### Cr3Si (Pm-3n): in-plane stress as controlled by biaxial strain in the (110) plane

Using PBEsol in VASP 6.6.1, the biaxial strain in the (110) plane was adjusted from run to run to bring the in-plane stress of Cr3Si (Pm-3n) to 9.4 GPa, within 1.0 GPa. The available settings are limited to -2, -1, +1 and +2 %.

Run 1 is at +1 % and gives 5.2 GPa. It is known that more stretching needs more tensile stress. As the value at this point was too low, +2 % was chosen next and returned 9.9 GPa. The result falls within the tolerance, which completes the search.